Matching a target Young's modulus within crystals of three elements

The target is a Young's modulus of 56.89 GPa, within 9.00 GPa, among 13 crystals of three elements. We evaluate the candidates singly with SevenNet-0 in SevenNet.

From earlier calculations, the volume per atom of each candidate is known:

```
candidate         volume per atom (Å³)
TaW2Mo (Heusler)                16.558
SiGe5N8 (R-3m)                   9.953
MnFeCo6 (P4/mmm)                10.932
ZrNb2O6 (Immm)                  10.855
Sc2Ge2Te5 (Cm)                  29.738
Ru2AsP (Pmn2_1)                 14.625
NbWC (P4/nmm)                   13.065
Hf4CN3 (C2/m)                   11.886
Mn2FeCo (P4/mmm)                11.244
Zr4HfSe10 (I4/m)                23.731
Zr6CuAu2 (C2/m)                 20.854
Zr2SeN (R-3m)                   16.295
TiAl3O6 (R3)                     9.287
```

The search draws on earlier results for crystals of three elements, in which the Young's modulus is mostly lower where the volume per atom is larger. The search starts with Hf4CN3 and yields 285.96 GPa. The result exceeds the target. We therefore pick Sc2Ge2Te5, whose volume per atom is larger at 29.738 Å³, and obtain 46.79 GPa. Too low. The next candidate, Zr4HfSe10, has a smaller volume per atom (23.731 Å³) and yields 56.44 GPa. This crystal is the one the search looks for, so it ends here.